The Young's modulus of crystals of three elements: finding a suitable crystal

In this exercise, the Young's modulus of 9 crystals of three elements is calculated candidate by candidate with PBEsol in Quantum ESPRESSO, until one is found at 47 GPa within 10 GPa. Earlier work has established the volume per atom of all candidates. The values are as follows.

| candidate | volume per atom (Å³) |
|---|---|
| Si2CO6 (C2) | 10.278 |
| TiWC2 (P4/mmm) | 10.002 |
| NbGaO4 (I-4m2) | 12.163 |
| CsCdCl3 (cubic perovskite) | 28.259 |
| CuRhO2 (R-3m) | 11.545 |
| Cd2AgAu (Heusler) | 18.093 |
| ZrHfO4 (I-4m2) | 14.056 |
| AlCuIr2 (P4/mmm) | 13.010 |
| VBS4 (I-4) | 19.366 |

Among crystals of three elements, a larger volume per atom has mostly gone together with a lower Young's modulus in earlier results. We use this tendency to choose among the candidates.

The first candidate is Si2CO6. Its Young's modulus comes out as 151 GPa. This is too high, so a crystal with a larger volume per atom is taken next: ZrHfO4, with a volume per atom of 14.056 Å³. It gives 122 GPa. As the result is too high, we proceed to Cd2AgAu, whose volume per atom of 18.093 Å³ is larger. The calculation gives 53 GPa. The result matches the target of 47 GPa within the tolerance, so this is the crystal we were looking for.